### Finding the biaxial strain in the (010) plane that gives HfGe2SnO8 (Cmm2) the mean nearest-neighbour distance I want

The question is at which biaxial strain in the (010) plane the mean nearest-neighbour distance of HfGe2SnO8 (Cmm2) reaches 1.9335 Å, within 0.0030 Å, and SevenNet-l3i5 calculations in SevenNet are used to find it. The choice is restricted to -2.4, -1.2, 0, +1.2 and +2.4 %, since those are the only settings at which runs can be made.

The search begins at 0 %, which gives 1.9501 Å. The value so far is too high, and since stretching a crystal usually moves its atoms apart, the next setting to try is −2.4 %, which gives 1.9182 Å. A straight line through the last two runs reaches the target at about −1.2 %. The nearest available setting is −1.2 %, which gives 1.9340 Å. That falls within the tolerance, so no further runs are needed.